Which strain along [0001] under uniaxial stress gives the target volume per atom in MoSe2 (R3m)

Aim: find the strain along [0001] under uniaxial stress at which MoSe2 (R3m) has a volume per atom of 20.138 Å³, within 0.040 Å³. Method: HSE06+D3, run in VASP. Calculations are limited to -2, -1, 0, +1 and +2 %.

First run at -1 %: the result is 19.951 Å³.

0 % is tried next because the value so far is too low and stretching a crystal usually gives it more volume. The result is 20.142 Å³.

This is close enough, and the search ends.